## Target surface energy of ScAlN2 (P3m1) by varying the thickness of a film with (11-20) faces

Question: which thickness of a film with (11-20) faces gives ScAlN2 (P3m1) a surface energy of 1.37 J/m², to within 0.01 J/m²? Runs with CP2K at the PBE level settle it. We can run at 5, 6.7, 8.3 and 10 Å and at no other setting.

The run at 8.3 Å comes first and gives 1.40 J/m². That is too high, and one run does not show which way to go, so a second run follows at 6.7 Å. It gives 1.43 J/m². The last step went the wrong way, so the next run is at 10 Å, on the other side. It gives 1.37 J/m². That matches 1.37 J/m² within tolerance, so the search stops here, after three runs.

The runs described above, in sequence:

| thickness (Å) | surface energy (J/m²) |
|---|---|
| 8.3 | 1.40 |
| 6.7 | 1.43 |
| 10 | 1.37 |